The strain along [0001] under uniaxial stress is sought at which the band gap of MgZnSeS (P3m1) comes to 1.872 eV, to within 0.005 eV. Runs use PBEsol with VASP 6.6.1. Calculations are available only at -0.8, 0, +0.8 and +1.6 %.

The search begins at 0 % with a result of 1.842 eV. Too low so far. A second run at +0.8 % fixes the direction and gives 1.806 eV.

The last two results, joined by a straight line, point to about -0.67 %. At -0.8 %, the nearest setting, the result is 1.873 eV. The result lies within the tolerance, and the search stops here.